For WSnO5 (Pmn2_1), the strain along [001] under uniaxial stress is varied until the minimum direct gap reaches 1.01 eV, within 0.01 eV. Each value comes from PBEsol in GPAW 26.7.0. Settings available for runs: -3.6, -2.4, -1.2 and 0 %. Intermediate values are not covered.

The first run, at 0 %, gives 1.12 eV. -2.4 % is tried next and gives 1.04 eV. It was the only direction left, because the first run used an extreme setting and its value was too high. The last two runs, joined by a straight line, point to about -3.3 %. The closest setting we can use is -3.6 %, giving 1.01 eV. That is close enough to the target of 1.01 eV, and no further runs are needed.